This section traces a search for the share of C replaced by Ge at which the lattice parameter a of SiC (zinc blende) equals 5.559 Å, within 0.060 Å, based on MACE-MPA-0 calculations performed in MACE. No settings other than 0, 25, 75 and 100 % were considered in the runs.

We begin at 25 %, where the calculation yields 4.679 Å. The value lies below the target. Since one run alone cannot show the direction, we try 0 % next and obtain 4.387 Å. Since the value moved in the wrong direction, we turn to 100 %, on the opposite side, which gives 5.579 Å. The value falls within the tolerance, and the search stops here, having used three runs.